Which pressure brings YTaO4 (P2/c) to the target lattice parameter a?

Using SevenNet-l3i5 in SevenNet 0.13.0, we look for the pressure at which YTaO4 (P2/c) has a lattice parameter a of 5.138 Å, give or take 0.003 Å. The settings we can compute are limited to 0, 2.5, 5 and 7.5 GPa.

To begin with, we calculate at 0 GPa and get 5.158 Å. So far the result is too high. We know that pressure usually shortens the lattice parameters, and that points the search toward 5 GPa. The run with 5 GPa gave 5.121 Å. A straight line through the last two runs reaches the target at about 2.7 GPa. The nearest available setting is 2.5 GPa, which gives 5.139 Å. With that, the result is within the tolerance and the search is done.